I looked for the biaxial strain in the (001) plane that brings the refractive index at 589 nm of ZnS (rock salt) to 3.465, within 0.004, using PBEsol in Elk. The structures themselves come from an earlier relaxation with r2SCAN, not with the method used here. Only -2.4, -1.6, -0.8 and 0 % are available as settings for the runs, so intermediate values can't be checked directly.

First run: 0 %, giving 3.549.
That first value was too high, and because it came from the setting at the edge of the range, there's just one direction left to try. −1.6 % came next and gave 3.499.
Drawing a straight line through the last two results puts the target at roughly −2.69 %. The closest available setting, −2.4 %, gives 3.466.
That's within the tolerance, so the search is done.

For reference, this table lists every run from above in the order they were done.

| strain (%) | refractive index at 589 nm |
|---|---|
| 0 | 3.549 |
| −1.6 | 3.499 |
| −2.4 | 3.466 |